## Pressure and the density of Co3IrSi3Ge (R3)

At which pressure does the density of Co3IrSi3Ge (R3) reach 9.143 g/cm³, within 0.020 g/cm³? We answer this with PW91 calculations in GPAW 26.7.0. Settings available for runs: 0, 2.5, 5 and 7.5 GPa. Intermediate values are not covered.

Starting at 0 GPa, the result is 9.048 g/cm³. The current result is too low, and pressure raises the density. The search therefore moves to 2.5 GPa and obtains 9.156 g/cm³. With 9.156 g/cm³ at 2.5 GPa, the target of 9.143 g/cm³ is reached after two runs.